We have 12 sulfur-doped crystals and want one whose substitution energy is 0.491 eV, plus or minus 0.090 eV. One candidate at a time, we calculate it with PBEsol in VASP.

We can start from what earlier calculations tell us, namely the change in volume per atom of each candidate:

<table>
<tr><th>candidate</th><th>crystal structure</th><th>defect</th><th>change in volume (%)</th></tr>
<tr><td>EuF2</td><td>fluorite</td><td>S-doped, cell of 24 atoms</td><td>4.324</td></tr>
<tr><td>Cd3TeSe2</td><td>P2_1</td><td>S-doped, cell of 24 atoms</td><td>-1.050</td></tr>
<tr><td>Cu4BrCl3</td><td>P3m1</td><td>S-doped, cell of 32 atoms</td><td>-0.019</td></tr>
<tr><td>Sc3Al2N5</td><td>R-3m</td><td>S-doped, cell of 40 atoms</td><td>2.765</td></tr>
<tr><td>Sc2InN3</td><td>Immm</td><td>S-doped, cell of 30 atoms</td><td>3.475</td></tr>
<tr><td>PbO2</td><td>rutile</td><td>S-doped, cell of 24 atoms</td><td>3.722</td></tr>
<tr><td>Cd2SnTeSe2</td><td>P3m1</td><td>S-doped, cell of 24 atoms</td><td>-0.841</td></tr>
<tr><td>Sc3AlN4</td><td>Cmmm</td><td>S-doped, cell of 32 atoms</td><td>3.275</td></tr>
<tr><td>Cu2ZnSnSe4</td><td>I-42m</td><td>S-doped, cell of 32 atoms</td><td>-0.993</td></tr>
<tr><td>Ga4AsP3</td><td>R3m</td><td>S-doped, cell of 32 atoms</td><td>0.859</td></tr>
<tr><td>Ti2P</td><td>P-62m</td><td>S-doped, cell of 27 atoms</td><td>-0.367</td></tr>
<tr><td>Al2InAsP2</td><td>P3m1</td><td>S-doped, cell of 24 atoms</td><td>-0.394</td></tr>
</table>

So for sulfur-doped crystals, the earlier results suggest a rule: when the change in volume per atom is larger, the substitution energy is mostly higher too. We use that to pick candidates.

For the first run we take S-doped Ti2P and get 0.220 eV.

Too low. We go to a larger change in volume per atom and take S-doped Cu4BrCl3, whose change in volume per atom is -0.019 %. That gives 0.170 eV.

Against what the rule of thumb suggests, S-doped Cu4BrCl3 takes us further from the target, which shows the change in volume per atom isn't the whole story. We're under the target, so the next candidate should have a larger change in volume per atom. S-doped Ga4AsP3 has 0.859 %, and it comes out at 0.448 eV.

This is close enough to the target of 0.491 eV, so the search can stop with this crystal.